### Finding the strain along [010] under uniaxial stress that gives AlIn2AsP2 (Cm) a wanted uniaxial stress

Using PBEsol in Quantum ESPRESSO 7.5, the uniaxial stress of AlIn2AsP2 (Cm) is calculated at several values of the strain along [010] under uniaxial stress until it comes to 1.36 GPa, within 0.20 GPa. Possible runs are restricted to the settings -2, -1, +1 and +2 %.

The first run, at +1 %, gives 0.91 GPa. So far the result is too low. From physics we know that more stretching needs more tensile stress. Following that, the next run is at +2 %, which gives 1.78 GPa. The search ends without a match. The target 1.36 GPa lies between the results for +1 % and +2 %, which are neighbouring settings, but neither result is within the tolerance. The closer one is +2 %, with 1.78 GPa. A straight line between the two results reaches the target at about +1.5 %.